**Finding the pressure that gives MgH2 (rutile) the wanted minimum direct gap**

The aim is to locate the pressure for which MgH2 (rutile) has a minimum direct gap of 4.95 eV, accurate to 0.01 eV, and FLEUR MaX-R8.1 calculations at the PW91 level serve this purpose. Before these calculations, all structures were relaxed using PBE. In practice this question can only be addressed at 0, 4, 8 and 16 GPa, since these are the only settings at which runs are possible.

Starting at 0 GPa, one obtains 4.57 eV.

A value that is too low at the very end of the range leaves only the settings on one side to be tried, and the search accordingly moved to 4 GPa, where the result was 4.77 eV.

A straight line through the last two runs reaches the target at about 7.6 GPa, and the nearest available setting, 8 GPa, gives 4.93 eV.

Moving in the right direction without yet reaching the target, the search proceeds to 16 GPa, where the result is 4.95 eV.

This lies within the tolerance, and the search ended there.

Each of the calculations discussed above is listed in the table that follows, in the order in which it was run.

| pressure (GPa) | minimum direct gap (eV) |
|---|---|
| 0 | 4.57 |
| 4 | 4.77 |
| 8 | 4.93 |
| 16 | 4.95 |